Which pressure gives ZrTaNb4N6 (P3m1) the density I want

The question here is which pressure gives ZrTaNb4N6 (P3m1) a density of 9.69 g/cm³, within 0.03 g/cm³. I calculated it with PET-OMAD-S in UPET 0.3.1. Runs are possible at 0, 5, 10, 15 and 20 GPa and at no other settings.

I started at 20 GPa, which gives 9.99 g/cm³. The result so far is too high. Since pressure raises the density, I moved to 15 GPa, which gives 9.85 g/cm³. The linear estimate from the last two points is about 9.3 GPa. I ran the closest available setting, 10 GPa, and got 9.71 g/cm³. That is close enough to 9.69 g/cm³, so I ended the search here.

Here are all the runs described above, in the order I made them.

```
pressure (GPa),density (g/cm³)
20,9.99
15,9.85
10,9.71
```